The question addressed here is at which share of Sn replaced by Ge the lattice parameter c of Si5Sn3 (Pm) reaches 8.20 Å, within 0.02 Å. It is answered by PBE calculations in GPAW. The set of settings at which runs are possible is limited to 0, 33.3, 66.7 and 100 %.

At 100 %, the first calculation yields 7.89 Å. The search began at an extreme of the available settings. The value obtained there was too low, which leaves only settings on one side. Of these, 33.3 % is taken next and gives 8.19 Å. Since this is within the tolerance, the search terminates here, having required two runs.